Adjusting the biaxial strain in its plane to give BiSbS3 (single layer) a chosen film height

For BiSbS3 (single layer), the task is to find the biaxial strain in its plane at which the film height comes to 6.421 Å, give or take 0.008 Å. The runs were done with LDA in CP2K 2026.2. Keep in mind that we can only run the calculations at 0, +0.8, +1.6 and +2.4 %, so the answer has to be one of those settings.

Starting at 0 %, the value is 6.533 Å. Starting at an extreme setting has a useful consequence here: the value was too high, so every remaining candidate lies on the same side. The next run used +0.8 % and returned 6.478 Å.

From the last two runs, a linear estimate gives about +1.63 %. Taking the nearest available setting, +1.6 %, the result is 6.422 Å. Since this is within the tolerance, the search is finished, with three runs in total.